For LaScFeBiO6 (R3), I look for the biaxial strain in the (0001) plane that brings the density to 6.92 g/cm³, with a tolerance of 0.01 g/cm³. Each run is a PBEsol calculation in VASP. The settings at which I am able to carry out runs are 0, +0.8, +1.6 and +2.4 %.

The first run, at 0 %, gives 7.08 g/cm³. My result is too high at this point. Since stretching a crystal usually lowers its density, the next setting should be +1.6 %. It gives 6.98 g/cm³.

If I draw a straight line through the last two results, it meets the target near +2.56 %. I run the closest available setting, +2.4 %, and obtain 6.92 g/cm³. That is close enough to the target of 6.92 g/cm³, and I stop after three runs.